### Crystals that contain gallium screened for a given effective hole mass

We searched 10 crystals that contain gallium for one with an effective hole mass of 0.300 mₑ, within 0.020 mₑ, calculating the effective hole mass of each candidate in turn with rev-vdW-DF2 in VASP 6.6.1.

Earlier calculations had given the band gap for every candidate. The values were as follows.

| candidate | band gap (eV) |
|---|---|
| Ga3InSe4 (P3m1) | 0.41 |
| Ga2SeS (Imm2) | 1.06 |
| GaIn3S4 (P3m1) | 0.65 |
| Ga4Te2SeS (Cm) | 0.40 |
| GaSe (R3m) | 0.65 |
| GaBS2 (P-6m2) | 1.42 |
| Ga4Se3S (Cm) | 0.85 |
| Ga5BN6 (P-62m) | 1.72 |
| GaB3P2N2 (P-6m2) | 0.70 |
| Ga2SeS (Cm) | 0.89 |

Among crystals that contain gallium, earlier results indicated that the effective hole mass was mostly larger where the band gap was larger. The search was guided by this.

1. GaIn3S4 was taken first, and its effective hole mass came out at 0.246 mₑ.
2. Because the last result was too low, GaB3P2N2, with a larger band gap of 0.70 eV, was calculated next and gave 0.207 mₑ.
3. GaB3P2N2 did not follow the rule of thumb, and its result ended further from the target. The band gap therefore did not fully decide the outcome, and we carried on. Because the last result was too low, Ga4Se3S, with a larger band gap of 0.85 eV, was calculated next and gave 0.247 mₑ.
4. A linear estimate from the last two results placed the target near a band gap of 1.05 eV. The closest remaining candidate was Ga2SeS (Imm2) (1.06 eV), which gave 0.298 mₑ.

With this result close enough to 0.300 mₑ, the search among the crystals was complete.